### A screen of sheets that contain selenium by minimum direct gap

To find a crystal with a minimum direct gap of 0.39 eV within 0.06 eV among 15 sheets that contain selenium, candidates are calculated one after another with PBE+D3(BJ) in the unnamed code.

For each candidate, the mean nearest-neighbour distance is known from earlier calculations and appears in the following table.

| candidate | form | mean nearest-neighbour distance (Å) |
|---|---|---|
| TaNbWSe4S2 | single layer | 2.49 |
| BiSbSe3 | 3 layers | 2.86 |
| Sn4Se7S | single layer | 2.69 |
| In4TeSeS2 | 2 layers | 2.60 |
| PtSeS | 2 layers | 2.45 |
| W2MoSeS5 | single layer | 2.42 |
| Pt3Se4S2 | 2 layers | 2.45 |
| WMoSe4 | single layer | 2.53 |
| Bi3SbTe5Se | 2 layers | 3.00 |
| Ga2SeS | single layer | 2.38 |
| Sb4Te2SeS3 | 2 layers | 2.78 |
| Nb2SeS3Br4 | 2 layers | 2.43 |
| HfSn2SeS5 | 2 layers | 2.57 |
| Bi2Se3 | 3 layers | 2.90 |
| Hf3SeS5 | single layer | 2.55 |

Earlier results for sheets that contain selenium show that those with a larger mean nearest-neighbour distance mostly have a smaller minimum direct gap, and this guides the choice of candidates. The first candidate is WMoSe4, with a minimum direct gap of 1.53 eV. A value that is too high calls for a larger mean nearest-neighbour distance, so Bi2Se3, whose mean nearest-neighbour distance is 2.90 Å, is calculated next, giving 0.40 eV. This crystal is the one sought, which ends the search after two runs.